On the pressure required for a given lattice parameter a of V2Sb2P3Cl3 (Pmm2)

To find the pressure at which V2Sb2P3Cl3 (Pmm2) has a lattice parameter a of 3.348 Å (within 0.003 Å), I ran a series of PBEsol calculations in VASP. No settings other than 0, 0.5, 1, 1.5 and 2 GPa can be used for the runs.

At 0 GPa, the calculation gives 3.393 Å. Because pressure usually shortens the lattice parameters, and the current value is too high, the appropriate next step is 0.5 GPa. The run there gives 3.375 Å.

That moved toward the target without reaching it. Continuing in the same direction to 1.5 GPa gave 3.341 Å. Since the target is bracketed by 0.5 GPa and 1.5 GPa, I tried 1 GPa, which lies between them, and obtained 3.358 Å. This concludes the search without success. The results for 1 GPa and 1.5 GPa lie on either side of the target of 3.348 Å, and no setting exists between them, but both miss the tolerance. Closest is 1.5 GPa, which gives 3.341 Å. Linear interpolation puts the target at approximately 1.29 GPa.

Below is a summary of every run mentioned above, listed in the order in which it was made.

\begin{tabular}{lr}
\hline
pressure (GPa) & a (Å) \\
\hline
0 & 3.393 \\
0.5 & 3.375 \\
1.5 & 3.341 \\
1 & 3.358 \\
\hline
\end{tabular}